At which share of Cl replaced by Br does LiCl (rock salt) have a longitudinal speed of sound of 4.0 km/s? Tolerance 0.1 km/s. Runs use PBE in GPAW 26.7.0. The available settings are 0, 25, 50, 75 and 100 %. Nothing in between can be run.

Initial setting 0 %. Got 5.5 km/s. The first run used the setting at one end of the range. Its value was too high. Only settings on one side are left, so 50 % is next. It gives 4.4 km/s.

A line through the last two points hits the target near 68 %. Closest option is 75 %. Got 4.0 km/s. This is within the tolerance of the target. The search ends.